Which of 11 crystals that contain lead had a band gap of 0.456 eV, within 0.100 eV? To find out, we calculated the band gap of one candidate at a time, using RPBE in PySCF. Before these calculations, the crystal structures had been relaxed with PBE.

For every candidate, the mean atomic mass was known in advance. It is given in the table below.

```
candidate,structure,mean atomic mass (u)
BaZr2PbO6,Amm2,62.3
SiPb3,R3m,162.4
CdPbTeS,R3m,119.8
TaPb2BiO6,Fm-3m,90.0
PbBrCl,P4/nmm,107.5
PbZrO3,cubic perovskite,69.3
PbTiO3,cubic perovskite,60.6
BaTi2PbO6,P4mm,53.6
Pb4SeS3,Cmmm,125.5
SiPb,zinc blende,117.6
SiPb,I-4m2,117.6
```

Among crystals that contain lead, a higher mean atomic mass had mostly gone together with a smaller band gap in earlier results. This pattern helped us decide which candidate to try. Our first calculation was for BaZr2PbO6, which gave 3.418 eV. We were above the target. Following the rule of thumb, we tried SiPb3, whose mean atomic mass of 162.4 u is higher. The result was 0.000 eV. The last value was too low, so we looked for a lower mean atomic mass. With 125.5 u, Pb4SeS3 fit, and it gave 0.464 eV. Its result fell within the tolerance of the target, and we ended the search after three runs.